This search goes through 11 crystals of four elements one at a time, calculating the Debye temperature with PBEsol in the unnamed plane-wave code, until one reaches 665.8 K within 20.0 K. The table gives the volume per atom of each candidate, taken from earlier calculations.

| candidate | volume per atom (Å³) |
|---|---|
| Tl2CuAuO2 (C2/m) | 21.27 |
| ZrTa2SiC4 (P3m1) | 13.44 |
| Hf2TiNbC4 (C2/m) | 11.33 |
| Mg2Zn2CdSe5 (Imm2) | 24.94 |
| ZnSnAsP (R3m) | 23.55 |
| Cd6Te3SeS2 (P31m) | 29.81 |
| HfWMoC3 (P3m1) | 10.77 |
| CuAgIrRu (P4mm) | 13.90 |
| Nb4MoCN4 (P3m1) | 10.61 |
| Na2SrCdSb2 (Pmc2_1) | 28.74 |
| BaSrCd4P4 (C2/m) | 23.94 |

Earlier results for crystals of four elements suggest that the Debye temperature is mostly lower where the volume per atom is larger, and the search uses this as a guide. The first candidate is Cd6Te3SeS2, with a Debye temperature of 172.4 K. Too low. A smaller volume per atom should help, so ZrTa2SiC4 (13.44 Å³) comes next, giving 372.9 K. Since the value falls short, we chose Nb4MoCN4, with a smaller volume per atom of 10.61 Å³, and obtained 758.0 K. Linearly, the target should lie at a volume per atom of about 11.29 Å³. The nearest remaining crystal is Hf2TiNbC4 (11.33 Å³), which gives 659.6 K. This meets the target of 665.8 K, so it is the crystal in question.